Calculations with PBE+D3(BJ) in VASP are made for one candidate at a time to find which of 12 point defects in crystals that contain zirconium has a change in volume per atom of 1.128 % to within 0.100 %. The distance to the site's neighbours of each candidate is known from earlier calculations and is listed below.

```json
[
  {"candidate": "ZrHfTeS3", "crystal structure": "P3m1", "defect": "16.7% As", "mean distance to neighbours (Å)": 2.746},
  {"candidate": "ZrPtS4", "crystal structure": "P3m1", "defect": "2.78% Cl", "mean distance to neighbours (Å)": 2.679},
  {"candidate": "ZrHf3Se3S5", "crystal structure": "Pm", "defect": "I-doped, cell of 24 atoms", "mean distance to neighbours (Å)": 2.930},
  {"candidate": "Zr2Hf2Se5S3", "crystal structure": "P3m1", "defect": "6.67% Cl", "mean distance to neighbours (Å)": 2.689},
  {"candidate": "ZrSe2", "crystal structure": "CdI2 type", "defect": "Sb-doped, cell of 27 atoms", "mean distance to neighbours (Å)": 2.789},
  {"candidate": "ZrHfSe4", "crystal structure": "P-3m1", "defect": "Cl-doped, cell of 36 atoms", "mean distance to neighbours (Å)": 2.692},
  {"candidate": "ZrTiSn2S8", "crystal structure": "P3m1", "defect": "In-doped, cell of 36 atoms", "mean distance to neighbours (Å)": 2.602},
  {"candidate": "ZrMoS4", "crystal structure": "P-6m2", "defect": "V-doped, cell of 24 atoms", "mean distance to neighbours (Å)": 2.375},
  {"candidate": "ZrHfSnSe6", "crystal structure": "P3m1", "defect": "Ta-doped, cell of 36 atoms", "mean distance to neighbours (Å)": 2.621},
  {"candidate": "ZrHf2Se6", "crystal structure": "P-3m1", "defect": "Bi-doped, cell of 36 atoms", "mean distance to neighbours (Å)": 2.831},
  {"candidate": "ZrSeS", "crystal structure": "P3m1", "defect": "As-doped, cell of 27 atoms", "mean distance to neighbours (Å)": 2.695},
  {"candidate": "ZrHfSe3S3", "crystal structure": "Pm", "defect": "P-doped, cell of 32 atoms", "mean distance to neighbours (Å)": 2.740}
]
```

The choice of candidates follows a trend seen earlier for point defects in crystals that contain zirconium. Where the distance to the site's neighbours is larger, the change in volume per atom is mostly larger as well. Starting with I-doped ZrHf3Se3S5, the calculated change in volume per atom is 2.971 %. This is too high, so a crystal with a smaller distance to the site's neighbours is next: Sb-doped ZrSe2, with 2.789 Å. It gives 0.045 %. Fitting a straight line to the last two results gives a distance to the site's neighbours near 2.841 Å. Bi-doped ZrHf2Se6, with 2.831 Å, is closest among those left and returns 1.115 %. That matches the target of 1.128 %, so this crystal is the one sought. The search is complete after three runs.